Finding the pressure that sets the mean nearest-neighbour distance of Sc2AlGaO6 (Cm)

For Sc2AlGaO6 (Cm), the pressure is changed until the mean nearest-neighbour distance is 1.8978 Å, within 0.0020 Å. All runs are done with PBEsol in the unnamed code. Only the values 0, 4, 8 and 12 GPa can be sampled in the calculations.

The first run, at 0 GPa, gives 1.9214 Å. The last value was too high. It is known that pressure usually brings the atoms closer together. This points to 8 GPa as the next setting. The run gave 1.8991 Å. The result is within the tolerance, so the search stops. In total we made two runs.